Task: find which of 11 crystals that contain vanadium has a bulk modulus of 274.45 GPa, within 6.00 GPa. The bulk modulus is calculated for one candidate at a time with PET-OMAD-S in UPET 0.3.1.

Table of formation energies for all candidates, taken from earlier calculations:

| candidate | formation energy (eV/atom) |
|---|---|
| ZrTiV2Si4 (Pm) | −0.654 |
| ZrTiVN3 (I4mm) | −1.625 |
| ZrVPd2Si4 (Pmmm) | −0.582 |
| TiVSi4 (F222) | −0.615 |
| YNb5VSn6 (Cmm2) | −0.354 |
| V2MoB6 (R-3m) | −0.633 |
| Ti2VCN2 (I4/mmm) | −1.466 |
| VWMo2Si8 (I-4m2) | −0.548 |
| VN (WC type) | −1.414 |
| V2RuW (Heusler) | −0.215 |
| TaVWN3 (Amm2) | −1.031 |

The choice of candidates follows a trend seen earlier for crystals that contain vanadium. Where the formation energy is higher, the bulk modulus is mostly lower.

Starting with ZrTiV2Si4, the calculated bulk modulus is 156.43 GPa.

Too low. Moving to a lower formation energy, Ti2VCN2 (−1.466 eV/atom) is calculated and yields 275.01 GPa.

This is the crystal that was looked for, and the search ends.